## Search over strain along [100] under uniaxial stress for a target minimum direct gap of K2PO3F (Pnma)

Runs with LAK in VASP 6.6.1 were carried out on K2PO3F (Pnma) to find the strain along [100] under uniaxial stress that gives a minimum direct gap of 5.198 eV, within 0.008 eV. Relaxation of the crystal structures was carried out earlier with r2SCAN. Only the settings -1.2, 0, +1.2 and +2.4 % are available for the runs.

A first run was made at 0 %, giving 5.141 eV. This value is too low, and from a single run the direction of the correction cannot be told, so a second run was made at +2.4 %. It gave 5.043 eV. The linear estimate based on the last two runs is about -1.4 %. Since -1.2 % is the nearest available setting, it was chosen, giving 5.194 eV. This agrees with the target of 5.198 eV within the tolerance. The search is therefore completed, after three runs.